Among 11 crystals of space group R3m that contain oxygen, we look for an effective hole mass of 1.37 mₑ. A deviation of up to 0.06 mₑ is accepted. Candidates are calculated one by one with r2SCAN, using GPAW. We already know the band gap of every candidate from earlier calculations. Here they are.

\begin{tabular}{lr}
\hline
candidate & band gap (eV) \\
\hline
FeSbO3 & 1.82 \\
HfTiPb2O6 & 2.95 \\
AgCNO & 2.16 \\
KNO3 & 3.56 \\
Ca2ZrHfO6 & 4.47 \\
ZrHfPb2O6 & 3.53 \\
CsRbBr2O6 & 4.27 \\
CaZrHfPbO6 & 4.16 \\
K2BrClO6 & 4.65 \\
AlBiO3 & 3.25 \\
KClO3 & 5.44 \\
\hline
\end{tabular}

Earlier results for crystals of space group R3m that contain oxygen give a useful rule. A larger band gap mostly comes with a larger effective hole mass. So the band gap guides the choice.

We calculate HfTiPb2O6 first. It gives 0.67 mₑ.

Below the target. Next candidate: CaZrHfPbO6, with a larger band gap of 4.16 eV. Result: 1.63 mₑ.

A straight line through the last two results reaches the target at a band gap near 3.83 eV. The closest candidate still left is KNO3 (3.56 eV), which gives 3.50 mₑ.

The result for KNO3 moved away from the target. This goes against the rule of thumb. So band gap is not all that counts. The search goes on. Since the result is too high, we choose a crystal with a smaller band gap. This is AlBiO3, at 3.25 eV. Its result is 1.39 mₑ.

The result is within the tolerance of the target. We have found the crystal.